Target: mean nearest-neighbour distance of CuPt (R-3m) equal to 2.656 Å within 0.001 Å, varying pressure. Method r2SCAN, code GPAW. Only 0, 1.5, 3 and 6 GPa can be run, and nothing in between.

The initial calculation at 6 GPa gives 2.631 Å. The value so far is too low. Since pressure usually brings the atoms closer together, the next setting to try is 1.5 GPa, which gives 2.649 Å. Fitting a line through the last two results puts the target near -0.3 GPa. I ran the nearest setting, 0 GPa: 2.655 Å. That is close enough to 2.656 Å to be within the tolerance, so no further runs are needed.